Among 10 films with (110) faces, we want one with an ionisation energy of 4.06 eV, give or take 0.10 eV. The calculations use SCAN in VASP 6.6.1 and treat one candidate per run. Before these calculations, the structures had been relaxed with r2SCAN.

The following table gives the band gap for each candidate, as obtained in earlier calculations.

| candidate | crystal structure | film | band gap (eV) |
|---|---|---|---|
| ZnO(110) | rock salt | 15.1 Å | 0.5 |
| GeO2(110) | I-42d | 7.2 Å | 2.8 |
| ZnSnAs2(110) | I-42d | 8.3 Å | 0.6 |
| SrCl2(110) | fluorite | 17.1 Å | 5.3 |
| PaYO4(110) | I4_1/amd | 7.5 Å | 3.3 |
| Cd2Sn3O8(110) | C2/m | 10.9 Å | 1.4 |
| HgSe(110) | zinc blende | 13.0 Å | 0.4 |
| ZrCoBi(110) | half-Heusler | 4.4 Å | 0.3 |
| Mg2C(110) | antifluorite | 11.5 Å | 0.7 |
| CsCl(110) | CsCl type | 14.1 Å | 5.1 |

In earlier results for films with (110) faces, the ionisation energy has mostly been higher where the band gap is larger, so the band gap serves as a guide for picking candidates. For the first candidate, ZnO(110), the calculation gives 5.33 eV. The target lies below this result, so the search continues with ZrCoBi(110), which has a smaller band gap of 0.3 eV. It yields 4.03 eV. This crystal therefore meets the target of 4.06 eV, and the search is complete after two runs.